We look for the share of Ba replaced by Sr at which BaTe (rock salt) has a mean nearest-neighbour distance of 3.361 Å. A deviation of up to 0.009 Å is accepted. Each run is an LDA calculation with GPAW 26.7.0. The list of possible settings is fixed: 0, 25, 50, 75 and 100 %. Runs at other settings are not possible.

Run 1 is at 0 % and gives 3.438 Å.

Run one sat at the edge of the available settings. The value it gave was too high. So the search can only move one way from here. Next up is 50 %, which gives 3.359 Å.

That is close enough to 3.361 Å. We stop after two runs.

For exactly 3.361 Å, interpolation gives a setting of about 48.7 %.